Using LDA in CP2K, we work through 11 crystals of space group R-3c, one at a time, in search of a lattice parameter a of 5.5950 Å within 0.0700 Å.

The table below lists the known mean atomic mass of every candidate.

\begin{tabular}{lr}
\hline
candidate & mean atomic mass (u) \\
\hline
ScBSe3 & 59 \\
CdSeO3 & 48 \\
Mn2S3 & 41 \\
CrBO3 & 22 \\
ZrHgS3 & 78 \\
GaBO3 & 26 \\
ScBS3 & 30 \\
Al2S3 & 30 \\
Ca3N2 & 30 \\
Fe2S3 & 42 \\
ScBO3 & 21 \\
\hline
\end{tabular}

For crystals of space group R-3c, earlier results link a higher mean atomic mass to a mostly larger lattice parameter a, and the search relies on this link. Our first calculation, for Fe2S3, gives a lattice parameter a of 5.7122 Å. Since the result is too high, the next candidate has a lower mean atomic mass. We choose Mn2S3 (41 u) and obtain 5.5964 Å. This crystal is the one the search looks for, so it ends here.